We search among 11 crystals of space group P-3m1 for one with a minimum direct gap of 3.068 eV. A difference of 0.100 eV is allowed. Each candidate is calculated in turn with HSE06 in VASP 6.6.1. The crystal structures were relaxed beforehand with r2SCAN.

The known values of the mean atomic mass are these:

| candidate | mean atomic mass (u) |
|---|---|
| YBiO3 | 69 |
| SrZn2P2 | 56 |
| Cd2PbS3 | 88 |
| Ge2SnTe2Se | 100 |
| ScGa2InO6 | 40 |
| MgCd2O3 | 50 |
| Sr2CaTe3 | 100 |
| CaCd2P2 | 65 |
| SrAg2S2 | 73 |
| BaHfAs2O8 | 49 |
| Al7InN8 | 26 |

Earlier results for crystals of space group P-3m1 show a pattern. Those with a higher mean atomic mass mostly have a smaller minimum direct gap. We use this to choose the next candidate. Our first choice is CaCd2P2. The calculated minimum direct gap is 1.637 eV. This lies below the target. So we move to a lower mean atomic mass. BaHfAs2O8 has 49 u and gives 5.878 eV. A linear estimate through the two most recent results gives a mean atomic mass of about 60 u. Of the candidates still available, SrZn2P2 lies nearest at 56 u, and its result is 1.813 eV. The straight line through the last two results reaches the target at a mean atomic mass of about 54 u, and MgCd2O3 (50 u) is closest among those left. It gives 2.063 eV. No crystal was found. The wanted mean atomic mass lies between 49 u and 50 u, judging by the results and the rule that guided the search. The untried candidates all fall outside this range. The closest was MgCd2O3, with 2.063 eV.